## Band gap across crystals that contain potassium: a targeted search

Target: a band gap of 3.267 eV ± 0.200 eV. Candidates: 10 crystals that contain potassium. Method: WC, ABINIT, one candidate per run. Geometries were taken from a prior relaxation with PBEsol. For each candidate the mean atomic mass is known in advance. The table gives these values.

```
candidate,structure,mean atomic mass (u)
K2Sn2O3,R-3m,52
K2GeF6,P-3m1,29
K3TaO8,I-42m,36
RbKSn2O3,R-3m,59
K2ScTlBr6,Fm-3m,81
KCNO,R3m,20
K2MgH4,I4/mmm,15
KLaTe2,R-3m,108
RbKGeF6,P3m1,35
KTi2PC,P4mm,36
```

Among crystals that contain potassium, earlier calculations indicate that a higher mean atomic mass usually goes with a smaller band gap, and the search is guided accordingly. The first candidate is KTi2PC, and its band gap comes out at 0.000 eV. Too low. Moving to a lower mean atomic mass, the search takes K2MgH4, whose mean atomic mass is 15 u, and obtains 3.399 eV. The result matches the target of 3.267 eV, so this crystal is the one looked for, found after two runs.